Which of 11 crystals that contain sulfur has a mean nearest-neighbour distance of 2.244 Å, within 0.020 Å? You calculate the mean nearest-neighbour distance for one candidate at a time with vdW-DF-cx in SIESTA.

The mean atomic mass is known for all candidates and appears in the following table.

```json
[
  {"candidate": "Mg5SeS4", "structure": "R3m", "mean atomic mass (u)": 33},
  {"candidate": "Nb4Te5S3", "structure": "Pm", "mean atomic mass (u)": 92},
  {"candidate": "YPbPS", "structure": "P4/mmm", "mean atomic mass (u)": 90},
  {"candidate": "Ti2W2Se5S3", "structure": "P3m1", "mean atomic mass (u)": 80},
  {"candidate": "ZnS", "structure": "P6_3mc", "mean atomic mass (u)": 49},
  {"candidate": "Hf3TeSe4S", "structure": "Cm", "mean atomic mass (u)": 112},
  {"candidate": "Pb2TeS", "structure": "R-3m", "mean atomic mass (u)": 144},
  {"candidate": "NbS2", "structure": "CdI2 type", "mean atomic mass (u)": 52},
  {"candidate": "Sn4Se3S", "structure": "Pm", "mean atomic mass (u)": 93},
  {"candidate": "Ti2CS", "structure": "P6_3/mmc", "mean atomic mass (u)": 35},
  {"candidate": "ZnPbS2", "structure": "Cm", "mean atomic mass (u)": 84}
]
```

Past results for crystals that contain sulfur guide the search. In these crystals a higher mean atomic mass mostly means a larger mean nearest-neighbour distance. ZnS comes first, with a mean nearest-neighbour distance of 2.327 Å. Since the value exceeds the target, Ti2CS comes next, with a lower mean atomic mass of 35 u. It gives 2.236 Å. That matches the target of 2.244 Å, and the search ends after two runs.